PET-MAD-S 1.6 calculations in UPET 0.3.1 are used to find the biaxial strain in the (010) plane at which TaVSb2O10 (Amm2) has a density of 4.704 g/cm³, to within 0.009 g/cm³. The available settings are 0, +0.75, +1.5 and +2.25 %, and no runs can be made at other values.

Run 1 at 0 % yields 4.773 g/cm³. The last result is too high, and stretching a crystal usually lowers its density. The next run therefore uses +1.5 % and gives 4.647 g/cm³. The last two points put the target near +0.82 % on a straight line. Run at +0.75 %, the nearest available, gives 4.708 g/cm³. That lies close enough to the target of 4.704 g/cm³, and the search stops here after three runs.